Tuning the volume per atom of ZnSe (rock salt) by biaxial strain in the (001) plane

The aim is to find the biaxial strain in the (001) plane that gives ZnSe (rock salt) a volume per atom of 19.19 Å³, to within 0.03 Å³. Runs with HSE06 in the unnamed plane-wave code settle the question. Runs are available only at the following settings: 0, +1, +2 and +3 %.

The first calculation is done at +3 % and comes out at 19.64 Å³.

So far the result is too high. It is known that stretching a crystal usually gives it more volume, which points the search toward +1 %. That run gives 19.17 Å³.

That is within the tolerance, so the search ends here.